Screening crystals of four elements by maximum zone-centre phonon frequency without LO shift

Here the task is to find, among 9 crystals of four elements, a crystal with a maximum zone-centre phonon frequency without LO shift of 620.8 cm⁻¹, within 20.0 cm⁻¹. The maximum zone-centre phonon frequency without LO shift is calculated in SIESTA 5.4.2 with PBE, candidate by candidate. Previous calculations provide the mean nearest-neighbour distance for all candidates.

| candidate | structure | mean nearest-neighbour distance (Å) |
|---|---|---|
| Li2TaSbO6 | R-3 | 1.9830 |
| SrLi4TeC | R3m | 2.4653 |
| NaLiBi2O6 | R3 | 2.1726 |
| KNa2AgO2 | I4mm | 2.2376 |
| TiTaPb2O6 | P4/mmm | 2.1609 |
| SrMgCuP2 | P3m1 | 2.6148 |
| NaAuBrCl | R3m | 2.6987 |
| ScZnInO4 | R3m | 2.0758 |
| CaMoPb2O6 | Fm-3m | 2.1653 |

Among crystals of four elements, a larger mean nearest-neighbour distance has mostly gone together with a lower maximum zone-centre phonon frequency without LO shift in earlier results, and the choice of candidates follows this trend. The calculation for the first candidate, SrLi4TeC, yields 490.9 cm⁻¹. Since the value is too low, KNa2AgO2 is chosen next for its smaller mean nearest-neighbour distance of 2.2376 Å. It yields 500.9 cm⁻¹. This is too low, so a crystal with a smaller mean nearest-neighbour distance comes next: ScZnInO4, with a mean nearest-neighbour distance of 2.0758 Å. It gives 627.9 cm⁻¹. The value matches 620.8 cm⁻¹ within the tolerance, so this is the crystal sought.